My goal was a Fermi velocity of 3.03 ×10⁵ m/s for Pd (fcc), within 0.02 ×10⁵ m/s, by adjusting the biaxial strain in the (001) plane. I did the calculations in the unnamed code at the r2SCAN level. Of all the settings, only -3, -2, -1 and 0 % are open to me for runs.

My first run, at 0 %, gave 2.92 ×10⁵ m/s. The value from my first run was too low, and that run had used the last setting available in that direction. That left one side only, so I tried -1 % and got 2.94 ×10⁵ m/s. I was heading the right way but hadn't reached the target, so I tried -2 % next. The result was 2.99 ×10⁵ m/s. A straight line through the last two runs reaches the target at about -2.8 %. The nearest setting I could use was -3 %, and it gave 3.09 ×10⁵ m/s. I could not find a setting within the tolerance. The target, 3.03 ×10⁵ m/s, lies between what I got for -3 % and for -2 %, which are next to each other in the list. -2 % is closer, with 2.99 ×10⁵ m/s, and linear interpolation suggests the target would be reached near -2.4 %.